Aim: find among 12 crystals of space group P4/mmm that contain tungsten one whose formation energy is −0.3109 eV/atom, within 0.0200 eV/atom. Candidates are run one by one with r2SCAN in VASP. The mean nearest-neighbour distance of each candidate is known from earlier calculations:

| candidate | mean nearest-neighbour distance (Å) |
|---|---|
| TiAl6W | 2.684 |
| CuPt2W | 2.692 |
| TaNb2AlW4 | 2.775 |
| WTeO6 | 1.886 |
| Al5PtW2 | 2.713 |
| WMoS6 | 2.327 |
| NbCo6W | 2.510 |
| PtRhW6 | 2.795 |
| Zr2TaAlW4 | 2.810 |
| Ta2PtW | 2.792 |
| WMo3 | 2.732 |
| TaAl6W | 2.702 |

The choice is steered by earlier results for crystals of space group P4/mmm that contain tungsten, in which mean nearest-neighbour distance and formation energy mostly rise together, a larger mean nearest-neighbour distance going with a higher formation energy.

1. We begin with WTeO6. Its formation energy is calculated as −1.5724 eV/atom.
2. The value falls short, so we pick CuPt2W, with a larger mean nearest-neighbour distance of 2.692 Å. Result: −0.2685 eV/atom.
3. A straight line through the last two results puts the target at a mean nearest-neighbour distance of about 2.666 Å. Of those left, TiAl6W (2.684 Å) is nearest, and it gives −0.3247 eV/atom.

This crystal is the one sought, and the search ends.